Calculations with PET-MAD-S 1.6 in UPET 0.3.1 are made for one candidate at a time to find which of 17 crystals that contain gallium has a density of 6.9 g/cm³ to within 0.1 g/cm³.

Values of mean atomic mass, available for all candidates, are given in the following table.

| candidate | structure | mean atomic mass (u) |
|---|---|---|
| AlGa2SbAs2 | P3m1 | 73.0 |
| Ga4As2PN | R3m | 59.2 |
| GaInBi2 | R-3m | 150.6 |
| MgZnGa | I-4m2 | 53.1 |
| GaIn2SbP2 | I4mm | 80.5 |
| YGa3 | P6_3/mmc | 74.5 |
| AlGa3Bi4 | P-43m | 134.0 |
| Ga2SbAs | Ima2 | 84.0 |
| GaIn2P3 | Cmcm | 65.4 |
| Ga5Sb4As | R3m | 91.1 |
| Ga3InSb2P2 | R3m | 78.7 |
| YGa2N3 | Cm | 45.1 |
| Al3Ga2Sb4As | R3m | 78.2 |
| NaLiGa8 | C2/m | 58.8 |
| Sc3Ga4InN8 | P1 | 40.0 |
| AlGa2AsP2 | C222_1 | 50.5 |
| AlGaInAs3 | Cm | 72.7 |

Guiding rule, from earlier results for crystals that contain gallium: the mean atomic mass and the density mostly rise together, so a higher mean atomic mass points to a higher density.

The search begins with Ga3InSb2P2, for which the result is 5.0 g/cm³. The result is too low. GaInBi2, with a higher mean atomic mass (150.6 u), follows and gives 8.8 g/cm³. The result is too high. Ga5Sb4As, with a lower mean atomic mass (91.1 u), follows and gives 5.5 g/cm³. This is too low, so a crystal with a higher mean atomic mass is next: AlGa3Bi4, with 134.0 u. It gives 6.9 g/cm³. The value agrees with 6.9 g/cm³ within tolerance, which identifies this crystal as the one being searched for.